**Finding the biaxial strain in the (10-10) plane that gives AlBAsN (R3m) a chosen density**

This section determines the biaxial strain in the (10-10) plane that brings the density of AlBAsN (R3m) to 4.400 g/cm³ within 0.008 g/cm³. The calculations use PBEsol in VASP 6.6.1. The setting must come from the list -2.25, -1.5, -0.75 and 0 %, as these are the only values at which a run is possible.

At 0 %, the starting point, the calculation yields 4.248 g/cm³. The value so far is too low. Since stretching a crystal usually lowers its density, the next run moves to −0.75 %, which gives 4.300 g/cm³. From a linear estimate through the last two points, the target lies at about −2.19 %. At −2.25 %, the closest available setting, the calculation gives 4.404 g/cm³. Here the result reaches the target of 4.400 g/cm³ within the tolerance, and the search ends.

The table below collects the runs just described and keeps the order in which they were carried out.

| strain (%) | density (g/cm³) |
|---|---|
| 0 | 4.248 |
| −0.75 | 4.300 |
| −2.25 | 4.404 |